Screening films that contain antimony by ionisation energy

Among 11 films that contain antimony, we search for one whose ionisation energy is 7.2 eV within 0.1 eV. The candidates are calculated one by one with PBEsol, using VASP.

The table below gives the mean nearest-neighbour distance for each candidate, taken from earlier calculations.

| candidate | crystal structure | film | mean nearest-neighbour distance (Å) |
|---|---|---|---|
| BaCdSbF(100) | P4/nmm | 6.8 Å | 2.6724 |
| LiMgSb(110) | half-Heusler | 6.7 Å | 2.6669 |
| Tl2BiSbSe4(010) | C2/m | 4.2 Å | 2.7438 |
| MnSbS2Br(010) | C2/m | 3.8 Å | 2.4388 |
| GaInSb2(11-20) | P3m1 | 4.5 Å | 2.6490 |
| GaBSbAs(11-20) | R3m | 7.7 Å | 2.1884 |
| Ga3In2Sb5(100) | Imm2 | 8.9 Å | 2.6776 |
| AlGaSbP(11-20) | R3m | 6.1 Å | 2.4199 |
| Ga3InSbAs3(010) | Cm | 4.2 Å | 2.4592 |
| ZnSb(010) | Pbca | 3.8 Å | 2.5423 |
| CaSb2O6(11-20) | P-31m | 10.5 Å | 2.0034 |

In films that contain antimony, as earlier results show, the ionisation energy mostly decreases as the mean nearest-neighbour distance becomes larger. This served as our guide in the search.

The search begins with AlGaSbP(11-20). Its ionisation energy is 5.0 eV.

Too low, so we move to a smaller mean nearest-neighbour distance. The candidate CaSb2O6(11-20) has 2.0034 Å and gives 7.2 eV.

This is within the tolerance of the target value, so this crystal is the one we wanted and no further candidates need to be checked.